### The band gap of crystals that contain indium and the search for a prescribed value

Among 13 crystals that contain indium, a crystal is sought whose band gap is 0.41 eV, to within 0.06 eV. For this purpose the band gap is calculated candidate by candidate with PW91 using GPAW. The volume per atom of each candidate is known from earlier calculations and is listed in the table below.

\begin{tabular}{lrr}
\hline
candidate & structure & volume per atom (Å³) \\
\hline
InP & zinc blende & 26.24 \\
Ba2InAgO4 & P4/mmm & 19.10 \\
Ga5InSb3P3 & Pm & 26.13 \\
AlIn2P3 & I-4m2 & 24.31 \\
AlInP2 & P-4m2 & 23.36 \\
Ca2InAgO4 & P4/mmm & 17.33 \\
InAs & zinc blende & 29.41 \\
AlGaInP3 & P3m1 & 22.70 \\
InN & zinc blende & 15.95 \\
GaInAs2 & P-4m2 & 26.54 \\
AlGaIn2Se6 & P-6m2 & 25.38 \\
ScAlInN3 & P3m1 & 10.96 \\
InSb & zinc blende & 35.98 \\
\hline
\end{tabular}

For crystals that contain indium, a larger volume per atom has mostly been found to go with a smaller band gap in earlier results, and the choice of the next candidate is guided accordingly.

For the first candidate, Ba2InAgO4, the calculation gives 1.18 eV. Since the value exceeds the target, a candidate with a larger volume per atom is chosen, namely InP (26.24 Å³). The calculation yields 0.44 eV. With this, the crystal that was sought has been found.